## Selection of crystals that contain arsenic with a given density

Using PBEsol in VASP 6.6.1, the density of 10 crystals that contain arsenic is calculated one candidate at a time until one lies within 0.1 g/cm³ of 4.8 g/cm³. The following table lists the mean atomic mass of each candidate, which is already available.

| candidate | mean atomic mass (u) |
|---|---|
| Al5Ga3Sb4As4 (Cm) | 70.7 |
| MgZnAsF (P-6m2) | 45.9 |
| Al8As7P (Pmm2) | 48.2 |
| TaNbSb2As2 (Cm) | 111.2 |
| Li6AsP (P4/mmm) | 18.4 |
| Ga2AsP (F-43m) | 61.3 |
| Al2GaBAs4 (P-42m) | 54.3 |
| AlGa2InSbAs3 (Pmm2) | 78.5 |
| Cd2SiGeAs2P2 (C2) | 67.2 |
| YAl2Ga2InAs6 (Cm) | 70.6 |

The choice is guided by earlier results for crystals that contain arsenic, in which a higher mean atomic mass mostly coincides with a higher density. The search begins with Al2GaBAs4. Its density is 4.4 g/cm³. Being below the target, this calls for a higher mean atomic mass. Ga2AsP, at 61.3 u, gives 4.8 g/cm³. This result lies within the tolerance, so this crystal is the one looked for.